# Finding the biaxial strain in the (110) plane that gives V (bcc) a target mean nearest-neighbour distance

We ask at which biaxial strain in the (110) plane the mean nearest-neighbour distance of V (bcc) reaches 2.5817 Å, within 0.0020 Å. We answer this with PBE calculations in CP2K. Calculations are available only at 0, +0.5, +1 and +1.5 %.

The first run, at 0 %, gives 2.5943 Å. The opening run, at an extreme setting, returns too high a value. This leaves settings on one side only. With +0.5 %, the result is 2.5865 Å. A linear estimate places the target near +0.81 %. The closest available setting is +1 %. The run gives 2.5787 Å. The search ends without a setting inside the tolerance. The target, 2.5817 Å, falls between the results of the neighbours +0.5 % and +1 %. Of these, +1 % is closer, at 2.5787 Å. A linear estimate places the target at about +0.81 %.